### Matching a target effective hole mass within a set of crystals of four elements

The task is to identify, among 11 crystals of four elements, a crystal whose effective hole mass equals 3.919 mₑ within 0.090 mₑ. Calculations are performed with PBEsol in VASP 6.6.1 for one candidate at a time.

Earlier calculations provide the minimum direct gap for every candidate, and these values are collected in the table below.

| candidate | structure | minimum direct gap (eV) |
|---|---|---|
| La2YAlO6 | Amm2 | 3.0 |
| Li2MgC2O6 | R-3 | 5.2 |
| HfSi2GeO8 | Imm2 | 2.8 |
| Sr2Hf2TeO5 | I422 | 1.7 |
| Mg2CrMoO8 | Amm2 | 2.6 |
| LaYSc2O6 | P3m1 | 3.4 |
| Sc2GaInO6 | P-3m1 | 2.1 |
| NbInS2O2 | P2_1 | 1.8 |
| NaAsTeSe | P3m1 | 0.7 |
| ZrTiPb2S6 | Amm2 | 0.9 |
| Mg2Zn2CdTe5 | I-4m2 | 1.3 |

Since earlier results for crystals of four elements show a larger effective hole mass mostly accompanying a larger minimum direct gap, this relation serves as a guide in the search.

The first candidate is NaAsTeSe, for which the effective hole mass comes out as 0.178 mₑ. Because the last result is too low, we move to LaYSc2O6, whose minimum direct gap of 3.4 eV is larger. The calculation yields 1.233 mₑ. The result is below the target, so we continue with Li2MgC2O6, a candidate with a larger minimum direct gap (5.2 eV), and obtain 3.972 mₑ. That agrees with the target of 3.919 mₑ closely enough, so this is the crystal in question, and the search stops.